# Effective hole mass across crystals of space group F-43m: a screening study

One candidate at a time, the effective hole mass of 10 crystals of space group F-43m is calculated with PBEsol in the unnamed code until one lies within 0.070 mₑ of 1.163 mₑ.

Listed below is the band gap of every candidate, as obtained in earlier calculations.

| candidate | band gap (eV) |
|---|---|
| MgIn4HgS8 | 0.9 |
| CsInMoS4 | 0.8 |
| Cu8SeO3 | 0.7 |
| Al6GaBP8 | 1.0 |
| Mg4TiSiO8 | 4.7 |
| ZrMnIrSi | 0.6 |
| Mg4SiGeO8 | 3.9 |
| TiZn4SiO8 | 2.5 |
| Ag8S3O | 1.1 |
| TiNi4SiO8 | 0.8 |

Among crystals of space group F-43m, a larger band gap has mostly gone with a larger effective hole mass in earlier results. The choice of candidates follows this trend.

First in line is Al6GaBP8, whose effective hole mass is 0.329 mₑ. This is too low, so a crystal with a larger band gap is next: TiZn4SiO8, with 2.5 eV. It gives 1.200 mₑ. This crystal is the one the search was looking for, found after two runs.